This section determines the strain along [0001] under uniaxial stress for which B2SbP (R3m) attains a uniaxial stress of −6.23 GPa, to within 0.60 GPa, using MACE-MPA-0 calculations in MACE. The calculations are possible at the settings -3, -1.5, +1.5 and +3 % and at no others.

As a starting point, a run at −1.5 % yields −3.01 GPa. More stretching needs more tensile stress, as is known from physics. With the current value too high, this fixes the side on which the next setting lies, and −3 % was therefore run. Its result was −6.19 GPa. This result lies close enough to the target, so no further runs are needed.